To find which of 9 crystals that contain nitrogen has a density of 10.6 g/cm³ within 0.3 g/cm³, we run BLYP calculations in VASP, one candidate at a time.

The candidates and their known mean atomic mass are as follows.

| candidate | mean atomic mass (u) |
|---|---|
| ZrCuN2 (P3m1) | 45.70 |
| Hf3NbN4 (Pmmm) | 85.55 |
| ZrHf3N4 (Pmmm) | 85.34 |
| AlN (wurtzite) | 20.49 |
| HfMoCN (R3m) | 75.11 |
| Sc4InN5 (I4/mmm) | 36.47 |
| Hf2CN (R3m) | 95.75 |
| Zr2CN (R3m) | 52.12 |
| Ti2CN (R3m) | 30.44 |

Earlier results for crystals that contain nitrogen show that those with a higher mean atomic mass mostly have a higher density, which helps guide the choice here.

The search opens with Sc4InN5, and its density is 5.0 g/cm³.

That is too low, so we turn to a crystal with a higher mean atomic mass: HfMoCN, whose mean atomic mass is 75.11 u. It gives 10.7 g/cm³.

This is the crystal we were looking for, so the search stops here.